This search looks for the share of O replaced by N at which the maximum gap near the Fermi level of SiO2 (rutile) equals 3.8 eV, to within 0.1 eV. All runs are done with PBE in GPAW. Runs can only be done at 0, 6.25, 12.5 and 25 %.

The first run, at 12.5 %, gives 3.2 eV.
The value lies below the target. Since the direction is not yet known, a second run follows at 0 %. It gives 4.9 eV.
Drawing a straight line through the last two results puts the target near 8.1 %. The next run is at 6.25 %, the nearest setting available, and gives 3.8 eV.
This result is close enough to the target, so no further run is needed.